# A target Fermi velocity among crystals that contain tellurium

This search goes through 13 crystals that contain tellurium for a Fermi velocity of 2.983 ×10⁵ m/s, within 0.200 ×10⁵ m/s. LDA calculations in CP2K treat one candidate at a time. Earlier calculations give the mean nearest-neighbour distance of each candidate:

```
candidate  structure  mean nearest-neighbour distance (Å)
VTe2       CdI2 type                                2.658
HgGeTeSe      P4/mmm                                2.872
SnTe2      CdI2 type                                3.013
FeTe2      CdI2 type                                2.554
FeNiTe2        P-3m1                                2.579
NiTeSe          P3m1                                2.445
FeCuTeSe        Pmm2                                2.429
ZnTe2C           R3m                                2.208
Sn2TeSe         P4mm                                2.996
ZnCdTe2         R-3m                                2.868
HgCdTe2         R-3m                                2.982
CrTe       NiAs type                                2.760
MgCdTe2         R-3m                                2.973
```

The choice is guided by earlier results for crystals that contain tellurium: where the mean nearest-neighbour distance is larger, the Fermi velocity is mostly higher as well.

The first candidate is Sn2TeSe, with a Fermi velocity of 6.840 ×10⁵ m/s. That is too high, so the next candidate has a smaller mean nearest-neighbour distance: FeTe2, at 2.554 Å. It gives 2.364 ×10⁵ m/s. The last two results, joined by a straight line, reach the target at a mean nearest-neighbour distance of about 2.615 Å. Of those left, FeNiTe2 (2.579 Å) is closest. It gives 2.916 ×10⁵ m/s. This crystal meets the target of 2.983 ×10⁵ m/s, and the search ends after three runs.